Which shear strain between [11-20] and [1-100] brings the minimum direct gap of Al3SbAs2 (P3m1) to 0.60 eV, within 0.02 eV? PBEsol calculations in GPAW are made at several settings to find out. Runs are available only at 0, +2.25, +4.5 and +6.75 %.

The search starts at 0 %, which gives 0.70 eV. The starting setting lay at the limit of the range, and its value exceeded the target. All remaining candidates lay on one side of it. +4.5 % was tried next and gave 0.48 eV. A linear estimate from the last two results puts the target near +2.0 %. The closest setting is +2.25 %, which gives 0.60 eV. This meets the target of 0.60 eV within the tolerance, and the search stops after three runs.

The runs described above are collected below in chronological order.

```
strain (%)	minimum direct gap (eV)
0	0.70
4.5	0.48
2.25	0.60
```